Among 15 crystals of space group P3m1, we look for a maximum zone-centre phonon frequency without LO shift of 722 cm⁻¹ with a tolerance of 20 cm⁻¹. The maximum zone-centre phonon frequency without LO shift of each candidate is calculated with PET-OMAD-S in UPET, one at a time.

From earlier calculations, the bulk modulus of every candidate is already known:

| candidate | bulk modulus (GPa) |
|---|---|
| ZrSiGeC | 97.82 |
| ZrMoN2 | 281.37 |
| Cd2TeS | 47.47 |
| TaNbC | 209.91 |
| BaAlGeH | 46.94 |
| Al4Sb3As | 54.24 |
| Cd4HgS5 | 59.90 |
| Hf3VC2N2 | 235.69 |
| Zr2Ta2CN | 179.83 |
| MgSnAs2 | 44.56 |
| SiGePbC | 78.86 |
| Ga3InB2As6 | 73.79 |
| Al2Ga4P3N3 | 112.82 |
| ScAl2Ga3N6 | 176.61 |
| InAlSb2 | 46.08 |

For crystals of space group P3m1, earlier results give a useful rule: when the bulk modulus is higher, the maximum zone-centre phonon frequency without LO shift is mostly higher too. The choice below follows this rule. Candidate 1 is Zr2Ta2CN, with a calculated maximum zone-centre phonon frequency without LO shift of 610 cm⁻¹. The result is below the target. The next choice is a crystal with a higher bulk modulus: TaNbC, at 209.91 GPa. It gives 647 cm⁻¹. Linear estimate: a bulk modulus of about 270.88 GPa. Nearest candidate left: ZrMoN2, with 281.37 GPa. Result: 733 cm⁻¹. The result lies within the tolerance around the target, which makes this crystal the answer to the search.